The biaxial strain in the (001) plane is sought at which the strain normal to the plane of BP (zinc blende) reaches -0.79 %, within 0.10 %. This is answered by calculations with GFN1-xTB in tblite 0.8.0. No settings other than -2.4, -1.2, +1.2 and +2.4 % can be used for the runs.

The search is started at -1.2 %. The result is 0.73 %. +2.4 % is chosen next. The reason is that the current value is too high and a crystal that is stretched in a plane usually gets thinner across it. The run at +2.4 % gives -1.45 %. A straight line through the last two runs reaches the target at about +1.3 %. The nearest available setting is +1.2 %. It gives -0.73 %. This meets the target: -0.73 % at +1.2 %. The total is three runs.